# Matching a target density of states near the Fermi level across crystals of space group Imm2 that contain nitrogen

This search asks which of 13 crystals of space group Imm2 that contain nitrogen has a density of states near the Fermi level of 0.223 states/eV per atom, within 0.020 states/eV per atom. We calculate the density of states near the Fermi level with r2SCAN in GPAW 26.7.0, one candidate at a time. The following table lists the mean nearest-neighbour distance for each candidate, taken from earlier calculations.

| candidate | mean nearest-neighbour distance (Å) |
|---|---|
| TiTaN2 | 2.1831 |
| Ti2Mo2CN | 2.0317 |
| ZrHf2Ti2N5 | 2.2035 |
| ZrHf3TiN5 | 2.2257 |
| TiTaNbN3 | 2.1371 |
| ZrHf3N4 | 2.2656 |
| Ti3MoN2 | 2.0254 |
| Zr2TaNb2N5 | 2.2118 |
| Hf2Ti3C2N3 | 2.1697 |
| TaNbN2 | 2.2247 |
| Hf2Nb3C2N3 | 2.2232 |
| VWN2 | 2.1121 |
| ZrTiNbN3 | 2.1735 |

The search draws on a trend from earlier results: crystals of space group Imm2 that contain nitrogen with a larger mean nearest-neighbour distance mostly have a lower density of states near the Fermi level.

For Ti3MoN2, the first candidate, the calculation yields 0.669 states/eV per atom. Since the value is too high, we move to a larger mean nearest-neighbour distance and calculate Zr2TaNb2N5 (2.2118 Å), which yields 0.376 states/eV per atom. To bring the value down, the next candidate is ZrHf3N4, with a larger mean nearest-neighbour distance of 2.2656 Å. It gives 0.236 states/eV per atom. That matches the target of 0.223 states/eV per atom within the tolerance, and the search ends after three runs.